The task is to find, among 12 crystals of space group Cmmm, a crystal whose formation energy is -2.211 eV/atom to within 0.100 eV/atom. Each candidate is calculated separately using VASP 6.6.1 with LDA.

Here are the known values of the mean nearest-neighbour distance for the candidates, taken from earlier calculations.

\begin{tabular}{lr}
\hline
candidate & mean nearest-neighbour distance (Å) \\
\hline
HfSiO4 & 1.8361 \\
TaW & 2.7487 \\
CoCu & 2.3751 \\
VFeO4 & 1.8538 \\
Sr2CaZr3O9 & 2.1764 \\
CrWSi4 & 2.5196 \\
Cr4CN3 & 1.9952 \\
Co2IrSn3 & 2.5999 \\
Al2AgAu & 2.6245 \\
Ti4CN3 & 2.0948 \\
Ni2CuRu & 2.4867 \\
GeTeO4 & 1.9436 \\
\hline
\end{tabular}

Earlier results for crystals of space group Cmmm indicate that the formation energy tends to be higher when the mean nearest-neighbour distance is larger, so I chose candidates with this in mind.

I started with GeTeO4. Its formation energy comes out as -1.511 eV/atom. Since the result is too high, I moved to HfSiO4, whose mean nearest-neighbour distance is smaller at 1.8361 Å. The result is -3.385 eV/atom. A straight line through the last two results puts the target at a mean nearest-neighbour distance of about 1.9034 Å. Of the remaining candidates, VFeO4 comes nearest (1.8538 Å), and it gives -2.235 eV/atom. This crystal is the one that matches the target of -2.211 eV/atom, so the search is complete.